# Finding the pressure that gives YbGdAl2O6 (P-3m1) its wanted mean nearest-neighbour distance

Calculations with MACE-MPA-0+D3(BJ) in MACE tell us at which pressure the mean nearest-neighbour distance of YbGdAl2O6 (P-3m1) equals 1.920 Å within 0.002 Å. The available runs use 0, 2.5, 5 and 10 GPa, and nothing lies in between.

The first run, at 0 GPa, gives 1.933 Å. The current result is too high. Since pressure usually brings the atoms closer together, the next run moves to 5 GPa, which gives 1.917 Å.

The target falls between the values at 0 GPa and 5 GPa. We therefore choose 2.5 GPa, between the two, and get 1.925 Å. The search ends without a setting that fits. The results for the neighbours 2.5 GPa and 5 GPa enclose the target of 1.920 Å, but each misses it by more than the tolerance. The best available choice is 5 GPa, which gives 1.917 Å, while a straight line between the two points reaches 1.920 Å at about 4.1 GPa.